The task is to find the biaxial strain in the (001) plane at which Zr2HfTiSi4 (Pm) has a density of 6.54 g/cm³, within 0.01 g/cm³. Calculations with r2SCAN, run in VASP, provide the answer. The available runs cover -3, -2, -1 and 0 % and nothing in between.

The search opens at -2 %, where the result is 6.64 g/cm³.

The value so far is too high. Since stretching a crystal usually lowers its density, the next setting to try is -1 %, which gives 6.55 g/cm³.

This lies close enough to the target to end the search.